### Finding the share of As replaced by P that gives Al2B2SbAs3 (Cm) a chosen density

The task is to find the share of As replaced by P at which Al2B2SbAs3 (Cm) has a density of 3.64 g/cm³. A result within 0.05 g/cm³ counts. We use SevenNet-0 in SevenNet. Runs are possible at 0, 16.7, 66.7, 83.3 and 100 %, and at no other setting.

We begin with a run at 0 %. It returns 4.53 g/cm³. The first run sat at the edge of the available settings. Its result was too high, so every remaining candidate lies on one side. We try 16.7 % and get 4.36 g/cm³. From a straight line through the last two results, we expect the target near 87 %. The nearest setting on offer is 83.3 %. There we get 3.63 g/cm³. This is close enough to the target of 3.64 g/cm³. We stop here.